# The biaxial strain in the (11-20) plane needed for a set strain normal to the plane of ZnCd2Se3 (P3m1)

Goal: the biaxial strain in the (11-20) plane at which ZnCd2Se3 (P3m1) has a strain normal to the plane of -1.63 %, within 0.20 %. Calculations with PBEsol in VASP. Settings other than -1.5, -0.75, +0.75 and +1.5 % cannot be run.

The first setting, -1.5 %, gives 1.71 %.

A crystal that is stretched in a plane usually gets thinner across it. With the value too high, this points to -0.75 %, which gives 0.83 %.

A straight line through the last two results points to about +1.35 %. +1.5 % is the nearest setting and gives -1.53 %.

The target of -1.63 % is met within tolerance, so the search stops here.

The runs are collected in the table below, earliest first.

<table>
<tr><th>strain (%)</th><th>normal strain (%)</th></tr>
<tr><td>-1.5</td><td>1.71</td></tr>
<tr><td>-0.75</td><td>0.83</td></tr>
<tr><td>1.5</td><td>-1.53</td></tr>
</table>